Finding the shear strain between [11-20] and [1-100] that gives HfSe2 (CdI2 type) a chosen minimum direct gap

Which shear strain between [11-20] and [1-100] gives HfSe2 (CdI2 type) a minimum direct gap of 1.619 eV, within 0.010 eV? Calculations with r2SCAN+D3(BJ), carried out in VASP 6.6.1, settle this. Calculations are available only at 0, +1.12, +2.25 and +3.38 %.

A first run at 0 % gives 1.789 eV.

The first run used an extreme setting, and its value was too high. Only settings on one side therefore remain. The next run uses +2.25 %. It gives 1.623 eV.

This result is within the tolerance. No further run is needed.